Screening crystals that contain rubidium by maximum zone-centre phonon frequency without LO shift

Task: among 14 crystals that contain rubidium, find one with a maximum zone-centre phonon frequency without LO shift of 307.03 cm⁻¹ to within 40.00 cm⁻¹. Candidates are calculated one after another with PBEsol in VASP. The candidates with their known mean atomic mass:

\begin{tabular}{lrr}
\hline
candidate & structure & mean atomic mass (u) \\
\hline
RbLaSe2 & R-3m & 95.58 \\
Cs3RbI4 & Im-3m & 123.97 \\
RbTe & Pbam & 106.53 \\
RbLuSe2 & R-3m & 104.59 \\
RbNaI2O8 & R-3m & 40.85 \\
RbTiCuN2 & P-4m2 & 44.98 \\
Rb2PtF6 & P-3m1 & 53.33 \\
RbTl2BiI6 & Fm-3m & 146.46 \\
Rb2BaMgP2O8 & P-3m1 & 37.32 \\
RbTiPBr2 & P-6m2 & 64.82 \\
RbN2 & I4/mmm & 37.83 \\
Rb3Sb2Cl9 & P321 & 58.50 \\
RbIBr2 & P4/mmm & 93.04 \\
Rb3As5O9 & P31m & 45.59 \\
\hline
\end{tabular}

Among crystals that contain rubidium, a higher mean atomic mass mostly goes with a lower maximum zone-centre phonon frequency without LO shift in earlier results. We use that to guide the choice. First candidate: RbLaSe2, with a maximum zone-centre phonon frequency without LO shift of 163.61 cm⁻¹. Below target. Next is RbIBr2, with a lower mean atomic mass (93.04 u). Result: 223.50 cm⁻¹. That falls short. Trying a lower mean atomic mass with RbTiPBr2 (64.82 u) gives 324.00 cm⁻¹. This is the crystal we were looking for, found after three runs.